Looking for the right longitudinal speed of sound among crystals of space group Pmm2

Which of 12 crystals of space group Pmm2 has a longitudinal speed of sound of 5.214 km/s, within 0.100 km/s? To find out, we calculate the longitudinal speed of sound with PBEsol in VASP 6.6.1, one candidate at a time. To guide the search, the mean atomic mass of each candidate is listed below:

| candidate | mean atomic mass (u) |
|---|---|
| YAgTeS | 89 |
| AlNi2Cu | 52 |
| ZnAg6Sn | 104 |
| NaYSO | 40 |
| Al2In2Sb3As | 90 |
| AlInSbAs | 85 |
| Mg3CdTe2SeS | 69 |
| ZrHfTi2N4 | 53 |
| Ga4As3P | 67 |
| MgZn5Te6 | 93 |
| TaNbC2 | 74 |
| Ga4SbAs3 | 78 |

Earlier results for crystals of space group Pmm2 offer a useful guide: those with a higher mean atomic mass mostly have a lower longitudinal speed of sound.

AlInSbAs goes first, and its longitudinal speed of sound comes out at 4.301 km/s.

That is too low, so the next pick has a lower mean atomic mass: Mg3CdTe2SeS, at 69 u. It gives 3.972 km/s.

Contrary to the rule of thumb, Mg3CdTe2SeS takes us further from the target. The mean atomic mass is clearly not the whole story, but the search continues. Since the value falls short, we look for a lower mean atomic mass and choose AlNi2Cu, with 52 u. Its result is 5.978 km/s.

A linear estimate from the last two results points to a mean atomic mass near 58 u. Of those still untested, ZrHfTi2N4 is closest at 53 u, and it comes out at 7.621 km/s.

So ZrHfTi2N4 went the wrong way. The rule of thumb does not always hold, and the mean atomic mass is only part of the picture. To bring the value down, the search moves to a higher mean atomic mass and takes Ga4As3P (67 u), which gives 5.159 km/s.

So this is the crystal we set out to find, and it took five runs to get there.